## Sifting through crystals that contain molybdenum for a given formation energy

The search here runs through 9 crystals that contain molybdenum, looking for a formation energy of -0.78 eV/atom within 0.04 eV/atom. Each candidate is calculated in turn with MACE-MPA-0, using MACE. Each candidate's volume per atom has been calculated before, and the values are listed below.

| candidate | volume per atom (Å³) |
|---|---|
| Fe3Mo3Sn2 (P-6m2) | 15.57 |
| Ta2MoN3 (P-62m) | 10.99 |
| Re3Mo (P-6m2) | 15.36 |
| Zr2NbMo3N6 (P3m1) | 11.39 |
| Hf3Nb2MoN6 (P-3m1) | 11.31 |
| Zr2TiMoSi4 (Pm) | 16.06 |
| Hf3Mo3CN5 (P3m1) | 11.15 |
| VMoN (I4_1md) | 11.21 |
| Ta3Co2WMo3 (R3) | 15.50 |

Among crystals that contain molybdenum, a larger volume per atom has mostly gone together with a higher formation energy in earlier results, and that pattern guides the search.

1. Starting with VMoN, the calculation gives -0.53 eV/atom.
2. Since the value is above the target, Ta2MoN3 follows, its volume per atom of 10.99 Å³ being smaller. It returns -0.78 eV/atom.

This crystal fits, and the search ends here.